Using HSE06@PBE in GPAW 26.7.0, we calculate the minimum direct gap of Si5GeN8 (I-4) at several values of the biaxial strain in the (001) plane until it reaches 5.050 eV, within 0.020 eV. Before these calculations, the structures were relaxed with PBEsol, which is not the method used for the values themselves. Calculations are available only at 0, +1, +2 and +3 %, so the answer has to be chosen from among these settings.

The search opens with a run at 0 %, which gives 5.381 eV. We started at one end of the available settings, and the value there is too high. Only the settings on the opposite side can help, so the next run uses +2 % and yields 5.203 eV.

A straight line through the last two runs reaches the target at about +3.7 %. The nearest available setting is +3 %, which gives 5.062 eV. Since this lies within the tolerance of the target value, we stop here, having made three runs in total.